Here the target is a maximum zone-centre phonon frequency without LO shift of 373.2 cm⁻¹ for TiAlIrRu (P4mm), within 2.0 cm⁻¹, and the quantity we vary is the biaxial strain in the (110) plane. Calculations are done with PBEsol in VASP 6.6.1. Keep in mind that calculations are available only at 0, +1.2, +2.4 and +3.6 %, so the answer has to be one of these settings.

We start at 0 % and obtain 409.2 cm⁻¹. Result of the first run, at an extreme setting: too high. Settings on one side are therefore excluded, and +2.4 % is run next. It gives 384.4 cm⁻¹. Drawing a straight line through the last two results, we expect the target at about +3.5 %. The nearest setting we can use is +3.6 %, and it gives 373.3 cm⁻¹. That is within the tolerance, which ends the search after three runs.